The goal is to find, among 8 crystals that contain aluminium, one with a minimum direct gap of 1.14 eV to within 0.09 eV. We compute the minimum direct gap candidate by candidate, using WC in SIESTA 5.4.2. Before any of these calculations, the crystal structures had been relaxed with PBE, which is another method.

The table gives the mean atomic mass for all the candidates, known beforehand.

| candidate | structure | mean atomic mass (u) |
|---|---|---|
| ScAl3Ga2N6 | P3m1 | 29 |
| Al2GaInO6 | R3 | 33 |
| Al3Ga2InN6 | P3m1 | 35 |
| GaAlSb2 | R3m | 85 |
| Al2Ga3As5 | I-4m2 | 64 |
| ScAl2InO6 | R3 | 31 |
| YScAlN3 | P2_1 | 34 |
| GaAlN2 | R3m | 31 |

Earlier results for crystals that contain aluminium show that those with a higher mean atomic mass mostly have a smaller minimum direct gap, so we use that to choose.

1. The search opens with Al2Ga3As5, with a minimum direct gap of 0.72 eV.
2. The result lies below the target. The next candidate therefore has a lower mean atomic mass, namely Al3Ga2InN6 at 35 u, and gives 1.12 eV.

Here we have it: this crystal is the one we wanted.